# Which share of Pt replaced by Au gives TiPt8 (I4/mmm) the density we want?

For TiPt8 (I4/mmm), the aim is a density of 17.965 g/cm³, within 0.100 g/cm³. The question is what share of Pt replaced by Au gets there, and PBEsol calculations in the unnamed plane-wave code answer it. The calculations can only be run at a fixed set of settings: 0, 37.5, 50, 87.5 and 100 %.

The search opens at 37.5 %, with a result of 19.135 g/cm³.

Too high, then. To learn which way the value moves, a second calculation at 0 % follows, and it yields 19.926 g/cm³.

By a linear estimate from the last two runs, the target lies near 93 %. The run at 87.5 %, the nearest setting available, gives 17.993 g/cm³.

That is within the tolerance, so the search ends after three runs.

Here are all of those runs side by side, in the order in which they were carried out.

| share replaced (%) | density (g/cm³) |
|---|---|
| 37.5 | 19.135 |
| 0 | 19.926 |
| 87.5 | 17.993 |